Finding the biaxial strain in the (001) plane at which SnO (P4/nmm) reaches a target strain normal to the plane

At which biaxial strain in the (001) plane does the strain normal to the plane of SnO (P4/nmm) come to -0.54 %, within 0.10 %? This was determined from PBE+D3(BJ) calculations in VASP. Only the settings -1.6, -0.8, +0.8 and +1.6 % are accessible in the present set of runs.

Starting from -0.8 %, we obtain 0.55 %. At this stage the result was too high. It is known that a crystal that is stretched in a plane usually gets thinner across it, so +0.8 % was chosen next, giving -0.55 %. Since this result is within the tolerance, no further runs were needed. In total, the search took two runs. Exactly -0.54 % would follow at approximately +0.785 %, as interpolated between the runs.